## Picking one of the crystals of space group R3m that contain oxygen to match an elastic constant C33

Target: elastic constant C33 equal to 231.9 GPa within 9.0 GPa, among 14 crystals of space group R3m that contain oxygen. Method PBEsol, code VASP, one candidate per run.

Each candidate already has a calculated volume per atom from earlier work. These are the values:

```
candidate,volume per atom (Å³)
HfTiPb2O6,13.11
HfGeO3,13.81
ScInCdO4,13.71
Rb2IBrO6,17.86
SrZrO2,18.75
LuAlO3,11.32
Li2Mg2CO,11.30
BaSrTi2O6,12.34
MgCdO2,13.98
K2BrClO6,16.55
MnNiAs2O6,11.80
MgZnCd2O4,13.95
LuScO3,12.79
Tl3SbO3,20.53
```

Previous results for crystals of space group R3m that contain oxygen say that a larger volume per atom mostly means a lower elastic constant C33, at least within this group. The search relies on that.

I started with MgZnCd2O4. Result: 210.3 GPa.

Below target, so the next candidate has a smaller volume per atom: HfTiPb2O6 at 13.11 Å³. It gives 217.3 GPa.

Linear estimate from the last two points: volume per atom about 11.36 Å³. Nearest candidate left: LuAlO3 at 11.32 Å³. Result: 303.0 GPa.

Fitting a line through the last two results gives a volume per atom of roughly 12.81 Å³. Of the remaining crystals, LuScO3 comes closest with 12.79 Å³, and gives 229.1 GPa.

That is close enough to 231.9 GPa to be within the tolerance, so this crystal is the one sought.